## Worked example: the strain along [001] under uniaxial stress at which AlGaIn4N6 (Cm) reaches a given density

For AlGaIn4N6 (Cm) we seek the strain along [001] under uniaxial stress that brings its density to 6.338 g/cm³, allowing a tolerance of 0.004 g/cm³. The calculations are run with PET-OMAD-S in UPET. We are restricted to the settings -2, -1, 0, +1 and +2 %, since runs are possible at these and at no others.

The opening run is made at 0 %, and it returns 6.380 g/cm³. It is known that stretching a crystal usually lowers its density. With the present result too high, that points us towards +1 %, and the calculation there gives 6.358 g/cm³. The straight line through the last pair of points crosses the target at about +1.9 %, so the next run is at +2 %, the nearest setting. It yields 6.337 g/cm³. That result is close enough to the target of 6.338 g/cm³, and the search ends after three runs.